**Target heat capacity at 300 K for TiB2 (P6/mmm): search over share of Ti replaced by Hf**

The share of Ti replaced by Hf is sought at which TiB2 (P6/mmm) has a heat capacity at 300 K of 15.05 J/(K·mol of atoms), to within 0.08 J/(K·mol of atoms). The heat capacity at 300 K is calculated with PBEsol using VASP 6.6.1. Calculations are available only at the following settings: 0, 25, 50, 75 and 100 %.

At 100 %, the first run yields 16.09 J/(K·mol of atoms). The first run used the extreme setting at one end of the available range, and its value was already too high. Only settings on one side of it could therefore bring the value down, and the next run used 75 %, which gave 15.81 J/(K·mol of atoms). Linear estimation from the last two runs places the target near 7 %. The closest available setting, 0 %, gives 14.57 J/(K·mol of atoms). A linear estimate based on the last two runs points to about 29 %, and the nearest available setting, 25 %, yields 15.08 J/(K·mol of atoms). The deviation from the target is within the tolerance. The search therefore ends.

The table below lists all runs described above, in the order in which they were made.

| share replaced (%) | isobaric heat capacity at 300 K (J/(K·mol of atoms)) |
|---|---|
| 100 | 16.09 |
| 75 | 15.81 |
| 0 | 14.57 |
| 25 | 15.08 |